Which pressure gives FeCoAgPb (F-43m) a lattice parameter a of 6.316 Å, within 0.010 Å? Calculations with PBE, carried out in GPAW 26.7.0, settle this. No settings other than 0, 3, 6 and 12 GPa can be run.

A first run at 0 GPa gives 6.436 Å.

The value so far is too high. It is known that pressure usually shortens the lattice parameters. The next run therefore uses 6 GPa, which gives 6.319 Å.

The target of 6.316 Å is thus met within the tolerance. The search ends after two runs.